We look for the thickness of a film with (010) faces that brings the density of states near the Fermi level of Nb2WCN2 (Amm2) to 0.488 states/eV per atom (tolerance 0.004 states/eV per atom), calculating with PBEsol in the unnamed plane-wave code. Runs are restricted to 4.4, 5.9, 7.3 and 8.8 Å, and no other settings can be requested.

A first run at 8.8 Å yields 0.476 states/eV per atom. 7.3 Å is tried next and gives 0.486 states/eV per atom. It was the only direction left, because the first run used an extreme setting and its value was too low. The result lies within the tolerance, and the search ends after two runs.